I need the biaxial strain in the (0001) plane at which In5Sb4As (R3m) has a density of 5.22 g/cm³, with a tolerance of 0.02 g/cm³. To find it I ran r2SCAN calculations in VASP 6.6.1 at several settings. The settings open to me are 0, +1.5, +3 and +4.5 %. Nothing in between can be run.

The first run, at 0 %, gives 5.57 g/cm³. The value so far is too high. Since stretching a crystal usually lowers its density, I moved to +3 %, which gave 5.34 g/cm³.

A straight line through the last two runs reaches the target at about +4.6 %. The nearest available setting is +4.5 %, which gives 5.23 g/cm³. That meets the target within tolerance. I ended the search after three runs.